Among 11 crystals that contain potassium, one with a volume per atom of 31.52 Å³, to within 0.80 Å³, is sought. Each candidate is calculated in turn with PBE+D3(BJ) in CP2K 2026.2.

Known values of the mean atomic mass for all candidates are given below.

| candidate | mean atomic mass (u) |
|---|---|
| KNaO (half-Heusler) | 26.0 |
| K3LiGe4 (Pnma) | 51.8 |
| Rb3KCl2F2 (Pm) | 50.5 |
| K3Sb (Fm-3m) | 59.8 |
| K3Sb (P6_3/mmc) | 59.8 |
| K2ClF (P4/mmm) | 33.2 |
| KBiO2 (R-3m) | 70.0 |
| K3TeF (Pm-3m) | 52.8 |
| KNa2SbBr6 (P4/m) | 68.6 |
| KMgF3 (cubic perovskite) | 24.1 |
| K2ClF (Pma2) | 33.2 |

The choice among crystals that contain potassium is guided by earlier results. Within crystals that contain potassium, a higher mean atomic mass mostly comes with a larger volume per atom.

The first candidate is K2ClF (Pma2), with a volume per atom of 26.73 Å³.

The result falls short of the target. Rb3KCl2F2, whose mean atomic mass is higher at 50.5 u, follows and gives 30.97 Å³.

The search ends with this crystal, which meets the target of 31.52 Å³ after two runs.